This search varies the share of S replaced by Se for Sb4Te3S3 (Cm) until its lattice parameter b comes within 0.006 Å of 7.148 Å. Each run uses PBE+D3(BJ) in the unnamed code. Runs are possible only at 0, 33.3, 66.7, 83.3 and 100 %.

At 33.3 %, the first result is 7.077 Å.

The value is too low. To learn which way it moves, we run at 66.7 % as well and obtain 7.124 Å.

The linear estimate from the last two runs is about 84 %. We run at 83.3 %, the closest available setting, and get 7.148 Å.

The value falls within the tolerance. No further run is needed.

In order of execution, the runs are as follows.

| share replaced (%) | b (Å) |
|---|---|
| 33.3 | 7.077 |
| 66.7 | 7.124 |
| 83.3 | 7.148 |